**A target elastic constant C44 among crystals that contain tantalum**

We now seek, among 11 crystals that contain tantalum, a crystal with an elastic constant C44 of 105.4 GPa, allowing 7.0 GPa. The elastic constant C44 is obtained with r2SCAN in GPAW for one candidate after another.

The following table gives, for each candidate, the formation energy obtained in earlier calculations.

```
candidate    structure  formation energy (eV/atom)
HfTaB2          P4/mmm                     -0.6032
HfTaSi2         P4/mmm                     -0.3170
TaSe4           P4/mcc                     -0.5591
TaB2            P6/mmm                     -0.6688
TaNbSi2         P4/mmm                     -0.1482
TaIr3       Cu3Au type                     -0.7315
TaAs            I4_1md                     -0.6423
HfTaC2          P4/mmm                     -0.9506
ZrTaC2          P4/mmm                     -0.9065
TaC        zinc blende                     -0.2643
HfTaGe2         P4/mmm                     -0.2986
```

Within crystals that contain tantalum, earlier results show a higher formation energy mostly paired with a lower elastic constant C44, and this is what guides the choice here.

We begin with TaIr3 and obtain 266.8 GPa.

Since the value is too high, the next candidate is HfTaGe2, with a higher formation energy of -0.2986 eV/atom. Its result is 39.5 GPa.

The result lies below the target. We therefore turn to a crystal with a lower formation energy, namely TaSe4 (-0.5591 eV/atom), and obtain 29.3 GPa.

Against expectation, TaSe4 ends up further from the target. The formation energy is a guide, not a law, and the search continues. To bring the value up, we move to a lower formation energy and take TaB2, at -0.6688 eV/atom. The calculation gives 218.8 GPa.

A linear estimate from the last two results places the target near a formation energy of -0.6032 eV/atom. The closest candidate left is HfTaB2, with -0.6032 eV/atom. It yields 106.6 GPa.

This crystal is therefore the one we were looking for.